## Determination of the biaxial strain in the (001) plane at which NbP (I4_1md) attains a specified volume per atom

For NbP (I4_1md), runs with PBEsol in Quantum ESPRESSO 7.5 were used to locate the biaxial strain in the (001) plane that gives a volume per atom of 15.10 Å³ ± 0.02 Å³. The search is restricted to the computed settings, namely -3, -2, -1 and 0 %.

The first run, at 0 %, gives 15.54 Å³. As stretching a crystal usually gives it more volume, and the value obtained so far was too high, the search continued with -1 %. The result was 15.39 Å³. From the last two points, a linear estimate puts the target at roughly -2.9 %. The nearest setting is -3 %, where the result is 15.10 Å³. The result is close enough to 15.10 Å³, so no further runs are needed. The search took three runs.

For reference, every run described above is collected in the table below, in chronological order.

\begin{tabular}{lr}
\hline
strain (\%) & volume per atom (Å³) \\
\hline
0 & 15.54 \\
-1 & 15.39 \\
-3 & 15.10 \\
\hline
\end{tabular}